# Matching a target density within crystals of the Cu3Au type

Which of 9 crystals of the Cu3Au type has a density of 11.3 g/cm³, within 0.5 g/cm³? Density is calculated one candidate at a time with EAM in LAMMPS.

The candidates, with mean atomic mass as already known:

| candidate | mean atomic mass (u) |
|---|---|
| Al3Au | 69.5 |
| Au3Pb | 199.5 |
| AlCu3 | 54.4 |
| CoPd3 | 94.5 |
| FeCo3 | 58.2 |
| AlNi3 | 50.8 |
| Al3Ag | 47.2 |
| Al3Cu | 36.1 |
| CoPt3 | 161.0 |

Earlier results for crystals of the Cu3Au type show that those with a higher mean atomic mass mostly have a higher density. This guides the choice. Al3Ag first: 4.7 g/cm³. The result is too low, so CoPd3 follows, its mean atomic mass higher at 94.5 u. Result 11.2 g/cm³. This is the crystal sought, found after two runs.